# Finding the share of Lu replaced by Ti that gives LuN (rock salt) the wanted bulk modulus

Let's find which share of Lu replaced by Ti brings the bulk modulus of LuN (rock salt) to 282.1 GPa, within 6.0 GPa. The calculations use PET-OMAD-S in UPET 0.3.1. Runs exist for 0, 25, 50, 75 and 100 %. Those are the only settings we can pick from.

Starting at 0 %, the result is 153.9 GPa. So the opening run was at the edge of the range, and it gave too low a value. There is no room to go further out, which means every remaining candidate is on one side. We take 50 % next and get 202.2 GPa. The last step helped but didn't get us there, so we push on to 100 %, which gives 282.8 GPa. This is close enough to the target of 282.1 GPa, and we can stop.